In this example we ask at which pressure the density of ZrZnO3 (cubic perovskite) reaches 5.24 g/cm³, within 0.06 g/cm³. We answer the question with calculations using PBEsol in the unnamed code. In the present case, a calculation can be run at -2, -1, 0, 3, 15, 30, 50, 75 and 100 GPa only.

We begin at 0 GPa and obtain 5.03 g/cm³. The value so far is too low. We know that pressure raises the density, so the next setting to try is 50 GPa. It gives 6.16 g/cm³.

If we draw a straight line through the last two runs, it meets the target at roughly 9.3 GPa. We therefore take the nearest available setting, 15 GPa, and obtain 5.44 g/cm³. A linear estimate from the last two runs places the target near 5.3 GPa. The closest setting we can use is 3 GPa, and there the result is 5.12 g/cm³. No available setting gives a result within the tolerance. The neighbouring settings 3 GPa and 15 GPa give results on either side of the target of 5.24 g/cm³, yet both miss it. Of these, 3 GPa comes closest, with 5.12 g/cm³. Interpolating linearly between them, we would expect the target at about 7.5 GPa.